Among 12 crystals that contain vanadium, which one has a density close to 11.983 g/cm³? We accept anything within 0.300 g/cm³. Each run is a PBEsol calculation in Quantum ESPRESSO. For each candidate, the mean atomic mass is already known. Here it is:

| candidate | mean atomic mass (u) |
|---|---|
| NaVS2 (R-3m) | 35 |
| V2InC (P6_3/mmc) | 57 |
| V3Sn (Pm-3n) | 68 |
| TaV (Cmmm) | 116 |
| Hf2Ti2VN5 (I4/mmm) | 57 |
| VRu (CsCl type) | 76 |
| NaVO2 (R-3m) | 26 |
| ZrTi2VSi2Ge2 (Pmmm) | 55 |
| Sr3V2O7 (I4/mmm) | 40 |
| Hf4VC5 (R-3m) | 82 |
| NaVSe2 (R-3m) | 58 |
| HfNb2V2N5 (R3m) | 54 |

Earlier results give us a hint for crystals that contain vanadium. Those with a higher mean atomic mass mostly have a higher density as well. We let this guide the choice.

The search begins with VRu. Its density is 9.640 g/cm³. Below target. We go to Hf4VC5, with its higher mean atomic mass of 82 u, and get 11.877 g/cm³. This meets 11.983 g/cm³ within the tolerance. So the search has found its crystal.